**Tuning the mean nearest-neighbour distance of V3Mn (Cmmm) by varying the strain along [001] under uniaxial stress**

The aim of this part was to find the strain along [001] under uniaxial stress at which the mean nearest-neighbour distance of V3Mn (Cmmm) reached 2.444 Å, within 0.001 Å. To answer this, calculations were run with PBE+rVV10L in VASP. For this question, the available settings were -1.2, 0, +1.2 and +2.4 %, and each run used one of these values.

A first run was made at 0 %. It gave 2.455 Å.

At this point the value was too high. From physics, stretching a crystal usually moves its atoms apart. Following this, -1.2 % was run next and gave 2.444 Å. As this was close enough to 2.444 Å, the search was finished.